At which biaxial strain in the (001) plane does the minimum direct gap of Li2S (antifluorite) reach 3.996 eV, within 0.020 eV? Calculations with PBEsol in Quantum ESPRESSO answer this. Keep in mind that the crystal can be computed at -2, -1, 0, +1 and +2 % only.

The search begins with a run at -1 %, which gives 4.274 eV. Since the result is too high and one point alone does not give a direction, a second run follows at +1 %. The result is 4.103 eV. A linear estimate based on the last two runs gives about +2.3 %. Running at the nearest setting, +2 %, yields 3.998 eV. This meets the target of 3.996 eV within the tolerance, and the search ends.